Finding the biaxial strain in the (100) plane that gives InAlSb2 (Cm) its target volume per atom

We want the biaxial strain in the (100) plane at which the volume per atom of InAlSb2 (Cm) comes to 26.146 Å³, give or take 0.030 Å³, and we are finding it with PBE in VASP 6.6.1. For now, the set of settings we can run is limited to -1, -0.5, 0, +0.5 and +1 %.

First up is the run at +1 %, which gives 26.300 Å³.

Our current value is too high, and stretching a crystal usually gives it more volume. That tells us which side to search, so the next setting was 0 %, giving 26.030 Å³.

A linear estimate from the last two runs points to about +0.43 %. The nearest available setting is +0.5 %, and it gives 26.164 Å³.

That is within the tolerance, so the search ends here after three runs.